Which of these 11 crystals that contain niobium has a transverse speed of sound of 2.282 km/s, within 0.090 km/s? We find out by running SevenNet-0 in SevenNet 0.13.0 on one candidate at a time. We know the volume per atom of every candidate from earlier calculations. The table shows them.

```
candidate	volume per atom (Å³)
TaNbW2 (P2/m)	17.1
Ta3Nb (P4/mmm)	18.3
Nb2Fe3Mo (R-3m)	14.2
NbW4MoSi8Ge4 (Amm2)	14.5
Li2NbVO6 (R-3)	10.3
TaNbN2 (P3m1)	13.3
Nb5VNi2 (P-4m2)	16.0
TaNb3N4 (C2)	11.1
TiNbRhMo (F-43m)	15.9
Nb2VNi (Ama2)	15.4
NbFe6Si6 (P6/mmm)	11.8
```

We lean on a trend from earlier results. In crystals that contain niobium, the ones with a larger volume per atom mostly show a lower transverse speed of sound, and that tells us where to look.

We try NbFe6Si6 first and find 2.946 km/s. That is too high, so we pick a crystal with a larger volume per atom: Nb2Fe3Mo, at 14.2 Å³, which gives 2.582 km/s. We take a linear estimate through the last two results: a volume per atom of about 16.2 Å³. The best match left is Nb5VNi2, at 16.0 Å³, which gives 2.210 km/s. Here we find it: this is the crystal we are after.